The target is a uniaxial stress of -0.5 GPa for LuAuGe (P6_3mc), within 0.1 GPa, and the setting to find is the strain along [0001] under uniaxial stress. The runs used PBE in GPAW. The setup allows runs at -1, -0.5, +0.5 and +1 % and at no other settings.

The first run, at -1 %, gives -1.1 GPa.

The value so far is too low. Since more stretching needs more tensile stress, the next run was +0.5 %, which gave 0.5 GPa.

Drawing a straight line through the last two results puts the target near -0.44 %. I ran the nearest setting, -0.5 %, and got -0.6 GPa.

This meets the target of -0.5 GPa within the tolerance, and the search stops after three runs.

For reference, the full list of runs, oldest first:

| strain (%) | uniaxial stress (GPa) |
|---|---|
| -1 | -1.1 |
| 0.5 | 0.5 |
| -0.5 | -0.6 |